Which biaxial strain in the (001) plane gives ZnS (zinc blende) the wanted band gap

Runs with LDA (VWN) in FLEUR determine at which biaxial strain in the (001) plane the band gap of ZnS (zinc blende) equals 1.999 eV, within 0.002 eV. A relaxation with PBEsol precedes these calculations and supplies the crystal structures. For this question, the workflow performs runs at -1.2, 0, +1.2 and +2.4 % and at no intermediate setting.

The first run, at 0 %, gives 1.994 eV. Too low, and with only one run the right direction is unclear, so we probe +2.4 %, which returns 1.794 eV. The direction of the last step is wrong. A run on the other side, at −1.2 %, yields 2.000 eV. That is within the tolerance, which ends the search after three runs. To reach exactly 1.999 eV, interpolation between the runs suggests a setting of about −1.00 %.